Which of 10 crystals with the fluorite structure has a formation energy of -0.5654 eV/atom, within 0.0300 eV/atom? We calculated the formation energy with PBE+D3(BJ) in VASP, one candidate at a time. Values of the volume per atom from earlier calculations are collected for all candidates in the following table.

\begin{tabular}{lr}
\hline
candidate & volume per atom (Å³) \\
\hline
SrH2 & 16.332 \\
AgF2 & 13.172 \\
TaS2 & 17.761 \\
CdCl2 & 23.017 \\
BaCl2 & 32.781 \\
ZrSe2 & 23.146 \\
CaH2 & 12.804 \\
CuCl2 & 18.811 \\
HfSe2 & 22.727 \\
ZrS2 & 19.837 \\
\hline
\end{tabular}

For crystals with the fluorite structure, earlier results indicate that the formation energy is mostly lower where the volume per atom is larger. The search made use of this relation.

We began with BaCl2, for which the formation energy is -2.7163 eV/atom. To raise the result, we selected a crystal with a smaller volume per atom: SrH2, at 16.332 Å³. Its calculation yields -0.5727 eV/atom. As this value matches the target within the tolerance, the search ends with this crystal, after two runs in total.